For AlP (zinc blende), we seek the biaxial strain in the (001) plane at which the minimum direct gap comes to 4.48 eV within 0.02 eV, using B3LYP calculations in PySCF 2.15.1. Structural relaxation preceded these calculations and used PBEsol. Calculations are available only at -2, -1, 0, +1 and +2 %, so the answer must be chosen from these settings.

Starting at 0 % gives 4.80 eV. The value is too high so far, and the direction of change is not yet known, so -2 % is tried next. The result is 4.91 eV.

The last step went the wrong way, so the next run is on the other side, at +2 %. It gives 4.48 eV. The target of 4.48 eV is thereby reached within the tolerance, after three runs in total.

A complete list of the runs, in the order they were made, appears in the table below.

| strain (%) | minimum direct gap (eV) |
|---|---|
| 0 | 4.80 |
| -2 | 4.91 |
| 2 | 4.48 |